Task: among 11 crystals of space group I-42d, find one with a minimum direct gap of 1.4 eV to within 0.1 eV. Candidates are calculated one after another with LDA in CP2K.

For a start, here is the volume per atom of each candidate from earlier calculations.

```
candidate,volume per atom (Å³)
AgPN2,10.7
AlCuSe2,20.9
CaSiAs2,22.8
Mg2TeSe,29.3
CdCN2,15.9
CdSnP2,24.4
AlAgSe2,23.5
CdGeP2,21.6
CdSiP2,20.5
ZnSiAs2,20.9
ScInN2,14.5
```

In earlier results for crystals of space group I-42d, those with a larger volume per atom mostly showed a smaller minimum direct gap. So we lean on the volume per atom when choosing.

Run 1 is ZnSiAs2, and the minimum direct gap comes out as 1.1 eV. Below target. Next is CdSiP2, with a smaller volume per atom (20.5 Å³). Result: 1.2 eV. That falls short. Trying a smaller volume per atom with CdCN2 (15.9 Å³) gives 2.8 eV. Wrapping up the search here. None of the candidates we haven't tried has a volume per atom between 15.9 Å³ and 20.5 Å³, which is where the results so far and the guiding rule say the wanted crystal should be. CdSiP2 came closest with 1.2 eV.